This section searches for the pressure that gives CrMoS3O3 (Pm) a density of 3.2 g/cm³, within 0.1 g/cm³, using PBE+D3(BJ) in VASP. The available settings are 0, 1.5, 3 and 4.5 GPa. Calculations at any other setting cannot be requested.

At 0 GPa, the first calculation gives 2.9 g/cm³. The next run uses 3 GPa. It was chosen because the value so far is too low and because pressure raises the density. The result is 3.5 g/cm³. A linear estimate based on the last two runs points to about 1.5 GPa. At 1.5 GPa, the closest setting available, we obtain 3.3 g/cm³. This meets the target within the tolerance, and the search is complete after three runs.